Using the unnamed code with PBEsol, several runs were made to find the biaxial strain in the (001) plane at which NbC (rock salt) has a Drude plasma energy of 7.64 eV, allowing a difference of 0.01 eV. Only a fixed set of settings is available for the runs, namely -1.6, -0.8, 0, +0.8 and +1.6 %.

The search starts at -1.6 %, where the result is 7.72 eV. Since the first result was too high and it came from the setting at the very end of the range, the search had to move in the only direction left. This led to -0.8 %, which gave 7.64 eV. This is within the tolerance of the target, so the search ends here.